Determination of the biaxial strain in the (110) plane that yields a prescribed volume per atom in Sc2AlN3 (I4/mmm)

At which biaxial strain in the (110) plane does the volume per atom of Sc2AlN3 (I4/mmm) come to 9.958 Å³, within 0.040 Å³? This is determined below with LDA in VASP. The settings considered here are restricted to -2.4, -1.2, 0, +1.2 and +2.4 %.

Starting at 0 %, the calculation gives 10.139 Å³. It is known that stretching a crystal usually gives it more volume. With the current value too high, the calculation was therefore repeated at -1.2 %, which yielded 9.964 Å³. The target is thus reached within the tolerance, and the search was completed after two runs.